Here the task is to find which biaxial strain in the (001) plane gives Hf2SiGeO8 (P-4m2) a minimum direct gap of 2.951 eV, within 0.004 eV, and LDA calculations in SIESTA do the work. The crystal structures were relaxed beforehand with PBEsol, and these calculations start from those structures. We're limited here, because the only settings available for a run are 0, +0.5, +1 and +1.5 %.

Beginning at 0 %, the result is 2.978 eV.

The first run lay at the limit of the available settings, and its value is too high. Of the settings left, +1 % is taken next. The result is 2.922 eV.

The linear estimate from the last two runs is about +0.48 %. We take +0.5 %, as close as we can get, which gives 2.950 eV.

This lands close enough to 2.951 eV, so we are done after three runs.

If you want the whole sequence at a glance, every run so far is in the table below, in the order it was made.

```
strain (%)  minimum direct gap (eV)
0                             2.978
1                             2.922
0.5                           2.950
```